The task is to find the uniaxial strain along z for which the energy above the undeformed crystal of ScAl3 (Cu3Au type) equals 1.3 meV/atom, allowing 0.4 meV/atom. Runs are done with PBEsol in the unnamed plane-wave code. The available settings are -3, -2.4, -1.8, -1.2 and -0.6 %. No runs are possible between or beyond them.

The first calculation, at -2.4 %, comes out at 6.0 meV/atom. -1.2 % next, because the value is too high and the energy rises as the crystal is deformed further. Result: 1.5 meV/atom. Inside the tolerance, so search finished. Total: two runs.